Which of 13 crystals that contain zinc reaches a density of 11.648 g/cm³, within 0.300 g/cm³? To answer this, the density is computed with PBE+D3 in VASP for one candidate at a time.

For all candidates the mean atomic mass is known in advance, as the following table shows.

```
candidate	structure	mean atomic mass (u)
ZnCdO2	P3m1	52.45
MgZn2O3	P6_3mc	33.84
Mg3Zn2O5	I4/mmm	28.37
ZnAu	CsCl type	131.18
Zn3CdTe2S2	P-4m2	78.48
Zn2TeS	P-4m2	72.60
ZnGeN2	R-3m	41.51
Cu2ZnSnS4	I-4	54.93
ZnSe	rock salt	72.18
Sr2ZnP2	Ibam	60.51
ZnSe	NiAs type	72.18
ZnSiN2	R3m	30.37
Zn2AgAu	Heusler	108.90
```

The choice is guided by earlier results for crystals that contain zinc, where the density is mostly higher when the mean atomic mass is higher. For Sr2ZnP2, the first crystal calculated, the density is 4.077 g/cm³. The result falls short of the target, so the search moves to ZnAu, whose mean atomic mass of 131.18 u is higher. It gives 13.734 g/cm³. Drawing a straight line through the two most recent results places the target near a mean atomic mass of 115.91 u. The nearest remaining crystal is Zn2AgAu, at 108.90 u, which yields 11.495 g/cm³. This crystal satisfies the target within the tolerance, which ends the search after three runs.